To find a minimum optical phonon frequency of 89.8 cm⁻¹ within 3.0 cm⁻¹ among 11 crystals that contain cadmium, candidates are calculated one at a time with PET-MAD-S 1.6 in UPET. Each candidate's mean atomic mass, already known, is listed in the table.

| candidate | structure | mean atomic mass (u) |
|---|---|---|
| CdTe | P6_3mc | 120 |
| Zn5Cd3S8 | P3m1 | 58 |
| Cd2HgSeS2 | P3m1 | 95 |
| CdIrSi3 | I4mm | 78 |
| Cd2TeSe | P-4m2 | 108 |
| ZnCdSi2As4 | I-4 | 67 |
| Mg2Cd2HgTe5 | R3m | 111 |
| CdHg3S4 | P3m1 | 105 |
| MgCdS2 | P4/mmm | 50 |
| Cd4HgTe5 | P3m1 | 129 |
| Cd3Te2Se | Imm2 | 112 |

Since earlier results for crystals that contain cadmium show that a higher mean atomic mass mostly goes with a lower minimum optical phonon frequency, the choice follows this trend.

We start with Zn5Cd3S8, whose minimum optical phonon frequency comes out as 22.4 cm⁻¹.

The value falls short of the target, so MgCdS2, with a lower mean atomic mass of 50 u, comes next and gives 89.8 cm⁻¹.

The search therefore ends here, with this crystal as the one sought.